## Screening crystals of space group R-3m by transverse speed of sound

The task was to find, among 13 crystals of space group R-3m, one whose transverse speed of sound was 4.5 km/s within 0.1 km/s. Candidates were calculated one at a time with r2SCAN in the unnamed code.

The mean atomic mass was already known for each candidate and is listed below.

```
candidate    mean atomic mass (u)
SrSi2                        47.9
Ta2Mo3                      129.9
MgSn2Bi2                    135.9
La4Zr3HfO14                  56.0
Sc3AlN4                      27.2
Sc3InN4                      38.2
NaSbSe2                      75.7
Ta2Re3                      184.1
Hf2Ni3S2                     85.3
NaCoO2                       28.5
Sc3GaN4                      32.6
Ti3Co4Ag                     60.9
MgSn3C4N8                    33.8
```

Among crystals of space group R-3m, earlier results had shown that the transverse speed of sound was mostly lower where the mean atomic mass was higher. We used this to pick candidates.

First, Hf2Ni3S2 was calculated and gave 2.5 km/s. Too low: the next choice was Sc3AlN4, whose mean atomic mass was lower at 27.2 u. The result was 6.1 km/s. A linear estimate from the last two results gave a mean atomic mass of about 53.0 u. The closest remaining candidate was La4Zr3HfO14 (56.0 u), which gave 3.7 km/s. A straight line through the last two results put the target at a mean atomic mass of about 46.4 u. Of those left, SrSi2 came nearest, at 47.9 u, and gave 3.8 km/s. The value fell short of the target, so we moved to a lower mean atomic mass and took NaCoO2 (28.5 u), which gave 4.5 km/s. This was the crystal the search had been looking for, found after five runs.